Using VASP 6.6.1 at the PBE+D3(BJ) level, we search for the biaxial strain in the (0001) plane at which the mean nearest-neighbour distance of W2SeS3 (P3m1) equals 2.437 Å within 0.002 Å. Runs could be performed exclusively at -2.4, -1.2, 0, +1.2 and +2.4 %, and no intermediate settings were considered.

A first calculation is made at 0 %, giving 2.430 Å. The current value is too low. As stretching a crystal usually moves its atoms apart, the appropriate next setting is +2.4 %, for which the calculation returned 2.446 Å. A linear estimate from the last two runs gives about +1.0 %. The nearest setting that can be used is +1.2 %, yielding 2.438 Å. With this result inside the tolerance, the search is complete after three runs in total.

All runs described above are collected in the table below, in chronological order.

```
strain (%)	mean nearest-neighbour distance (Å)
0	2.430
2.4	2.446
1.2	2.438
```